Selecting among crystals of space group R32 by their volume per atom

The aim is to find, among 11 crystals of space group R32, a crystal whose volume per atom is 20.81 Å³ to within 0.90 Å³. Candidates were calculated one after another using PBE in VASP.

The known mean atomic masses of the candidates are as follows.

```
candidate	mean atomic mass (u)
SnTe5	126
CdSn2Te3	122
Ti5Si	45
LuSi2Ge3	75
Li3H2	5
As3O2	51
Zr2F3	48
Na3La2P3	55
B3C2	11
Si3Se2	48
In	115
```

In earlier results for crystals of space group R32, crystals with a higher mean atomic mass have mostly shown a larger volume per atom. This observation is used to choose among the candidates.

1. The value obtained for As3O2, the starting candidate, is 15.55 Å³.
2. The value lies below the target. LuSi2Ge3, whose mean atomic mass is higher at 75 u, is therefore calculated next and gives 20.94 Å³.

The result falls within the tolerance, so this crystal is the one that was looked for, and the search ends after two runs.